Using PET-MAD-S 1.6+D3(BJ) in UPET 0.3.1, we look for the biaxial strain in the (0001) plane that brings the mean nearest-neighbour distance of GaInSeS (P-6m2) to 2.519 Å, with a tolerance of 0.002 Å. The available settings are limited to -2, -1, 0, +1 and +2 %.

Our first try is at 0 %, which gives 2.497 Å. Our current value is too low, and stretching a crystal usually moves its atoms apart. The search therefore moves to +1 %, which gives 2.508 Å. A linear estimate from the last two runs points to about +2.0 %. The nearest setting we can use is +2 %, and it gives 2.518 Å. This is close enough to the target, and no further runs are needed.

All the runs from this section are collected in the following table, in the order in which they were done.

\begin{tabular}{lr}
\hline
strain (\%) & mean nearest-neighbour distance (Å) \\
\hline
0 & 2.497 \\
1 & 2.508 \\
2 & 2.518 \\
\hline
\end{tabular}